Among 11 films with (11-20) faces that contain silicon, we calculate the density of states near the Fermi level of one candidate at a time with PBEsol in GPAW 26.7.0, looking for one within 0.01 states/eV per atom of 0.52 states/eV per atom. Earlier calculations already give the mean nearest-neighbour distance of each candidate, as listed below.

```
candidate,crystal structure,film,mean nearest-neighbour distance (Å)
CaYAl4Si4(11-20),–,"8 Å, Y at the surface",2.58
NbSi2B(11-20),R3m,4.7 Å,2.18
Ba2Ca3Al5Si5(11-20),–,"10 Å, Ba at the surface",2.67
SiGe2C(11-20),P3m1,3.5 Å,1.95
CaAlSi(11-20),P-6m2,8.4 Å,2.67
NbInSi2(11-20),R3m,5.2 Å,2.52
CaSiGe(11-20),R3m,5.8 Å,2.62
Si3Ge4C(11-20),P3m1,7.5 Å,2.22
TiNiSi4(11-20),R-3m,3.6 Å,2.30
Ca3Al5Cd2Si5(11-20),–,"10 Å, Cd at the surface",2.63
FePdSi4(11-20),R-3m,3.8 Å,2.31
```

Earlier results for films with (11-20) faces that contain silicon offer a useful guide: those with a larger mean nearest-neighbour distance mostly have a higher density of states near the Fermi level as well.

We start with CaSiGe(11-20), which comes out at 0.73 states/eV per atom. The value lies above the target. A crystal with a smaller mean nearest-neighbour distance should help, so FePdSi4(11-20) (2.31 Å) is next, giving 0.52 states/eV per atom. That matches the target of 0.52 states/eV per atom, so this crystal is the one the search was after.